Identifying a candidate with the required elastic constant C13 among crystals of three elements

Using UPET 0.3.1 with PET-MAD-S 1.6, the elastic constant C13 is calculated for candidates from 11 crystals of three elements, one at a time, until one reaches 85.88 GPa within 4.00 GPa. The candidates and their mean nearest-neighbour distance, as obtained in earlier calculations, are tabulated below.

```
candidate         mean nearest-neighbour distance (Å)
TiNbC2 (P4/mmm)                                  2.21
MgCdSe2 (R-3m)                                   2.77
TaCu3S4 (I-42m)                                  2.29
LiInSe2 (P3m1)                                   2.53
Nb2SeS (P-6m2)                                   2.55
GaAlAs2 (R3m)                                    2.46
TiAlN2 (R3m)                                     1.92
Ca2ClF3 (R3m)                                    2.36
BaPb2As2 (P-3m1)                                 2.96
In5TlBi6 (P-4m2)                                 3.12
ZnSiO3 (R-3)                                     1.81
```

Among crystals of three elements, a larger mean nearest-neighbour distance has mostly gone with a lower elastic constant C13 in earlier results. This trend is used to choose which candidate to try. A first calculation, for ZnSiO3, returns 96.61 GPa. Since the result is above the target, TiAlN2 is chosen next for its larger mean nearest-neighbour distance of 1.92 Å. Its result is 112.39 GPa. With TiAlN2 the value drifted away from the target instead of approaching it. This indicates that the mean nearest-neighbour distance is not the whole story, and the search continues. Since the result is above the target, TiNbC2 is chosen next for its larger mean nearest-neighbour distance of 2.21 Å. Its result is 84.07 GPa. This crystal is therefore the one being looked for.